# Which of the films that contain zirconium has the wanted density of states near the Fermi level

We search 10 films that contain zirconium for a density of states near the Fermi level of 0.51 states/eV per atom, within 0.02 states/eV per atom, calculating one candidate at a time with PBE in Quantum ESPRESSO.

For each candidate, the mean nearest-neighbour distance is already known from previous calculations:

```
candidate	crystal structure	film	mean nearest-neighbour distance (Å)
ZrTiN(010)	Cmmm	15.4 Å	2.1485
ZrTiW2C4(010)	C2/m	6.2 Å	2.0743
ZrRe2(10-10)	P6_3/mmc	9.2 Å	2.7082
Zr3Ti2VC6(010)	C2/m	4.8 Å	2.1521
ZrTe(100)	Pnma	14.8 Å	2.9145
ZrSi2(001)	Cmcm	5.5 Å	2.5421
ZrBrCl(100)	P4/nmm	11.6 Å	2.6260
ZrHfCo4Si4(010)	C2/m	3.7 Å	2.3179
ScZr3Si4(100)	Imm2	9.5 Å	2.5825
ZrTiCrN3(010)	Imm2	6.6 Å	2.0966
```

The choice of candidate follows a pattern seen earlier for films that contain zirconium. Where the mean nearest-neighbour distance is larger, the density of states near the Fermi level is mostly higher as well. The first candidate is Zr3Ti2VC6(010), with a density of states near the Fermi level of 0.56 states/eV per atom. The result is above the target. We turn to ZrTiW2C4(010), whose mean nearest-neighbour distance is smaller at 2.0743 Å, and obtain 0.49 states/eV per atom. Its value matches the target of 0.51 states/eV per atom within the tolerance, so this is the crystal the search looked for.